Among 10 crystals that contain zirconium, we search for one with a formation energy of −3.528 eV/atom, within 0.100 eV/atom, calculating each candidate in turn with r2SCAN in VASP 6.6.1. Earlier work has calculated the mean nearest-neighbour distance for all candidates. The table lists them.

| candidate | structure | mean nearest-neighbour distance (Å) |
|---|---|---|
| Zr3HfN4 | P-6m2 | 2.280 |
| Sr3Zr2PbO9 | P4/mmm | 2.252 |
| ZrHfNb2O8 | C222 | 2.044 |
| ZrPt2SnS8 | C2/m | 2.435 |
| Zr2InSi | P6_3/mmc | 2.745 |
| Zr4Ti4CuAg3 | I4mm | 2.826 |
| Sr3ZrTi2O9 | Cmmm | 2.113 |
| ZrSn3S8 | R-3m | 2.578 |
| ZrHfO4 | P4/mmm | 2.187 |
| ZrHf2SiO8 | I-4m2 | 1.839 |

For crystals that contain zirconium, earlier results link the two properties: where the mean nearest-neighbour distance is larger, the formation energy is mostly higher too. That pattern steers the search. Zr4Ti4CuAg3 goes first, with a formation energy of −0.047 eV/atom. Too high. We turn to ZrHfNb2O8, whose mean nearest-neighbour distance is smaller at 2.044 Å, and obtain −3.221 eV/atom. To bring the value down, we try ZrHf2SiO8, with a mean nearest-neighbour distance of 1.839 Å, which is smaller. It returns −3.484 eV/atom. That matches the target of −3.528 eV/atom, and the search ends after three runs.